# Finding the thickness of a film with (11-20) faces that gives Cd4SeS3 (P3m1) a chosen band gap

At which thickness of a film with (11-20) faces does the band gap of Cd4SeS3 (P3m1) reach 2.25 eV, within 0.04 eV? This section answers the question with PBE calculations in the unnamed plane-wave code. Keep in mind that the settings are fixed in advance. Only 4.2, 6.4, 8.5 and 10.6 Å can be used.

The search begins with a run at 6.4 Å, which gives 1.90 eV.

The value is below the target. With only one run, the direction is not yet known, so we try 8.5 Å next, which gives 1.75 eV.

Since the last step went the wrong way, the next run is at 4.2 Å, on the other side. The result is 2.28 eV.

This is within the tolerance, so the search ends after three runs.

Here is an overview of all the runs, given in the same order as they were made.

\begin{tabular}{lr}
\hline
thickness (Å) & band gap (eV) \\
\hline
6.4 & 1.90 \\
8.5 & 1.75 \\
4.2 & 2.28 \\
\hline
\end{tabular}